**Screening crystals that contain titanium for a target density**

Task: find which of 10 crystals that contain titanium has a density of 5.1 g/cm³, within 0.2 g/cm³. Density is calculated one candidate at a time with AM05+U in VASP.

Known mean atomic mass for all candidates is listed below.

```
candidate           mean atomic mass (u)
TiO2 (P3_121)                         27
Sr2ZrTiO6 (Amm2)                      41
ZrTiO4 (Cmmm)                         34
Sr2TiSnO6 (Fm-3m)                     44
Hf3TiO8 (Cmmm)                        59
Sr2TiSnO6 (P4/mmm)                    44
Sr2ZrTiO6 (P4/mmm)                    41
ZrTiPb2O6 (Pmm2)                      65
Ba2TiSnO6 (P4/mmm)                    54
TiSi2O6 (C2)                          22
```

For crystals that contain titanium, earlier results link a higher mean atomic mass to a higher density in most cases. This trend guides which candidate comes next. Candidate one, Sr2TiSnO6 (Fm-3m), yields 5.7 g/cm³. To bring the value down, Sr2ZrTiO6 (P4/mmm) (mean atomic mass 41 u, so lower) is tried: 5.2 g/cm³. The target is met within the tolerance, and this crystal ends the search.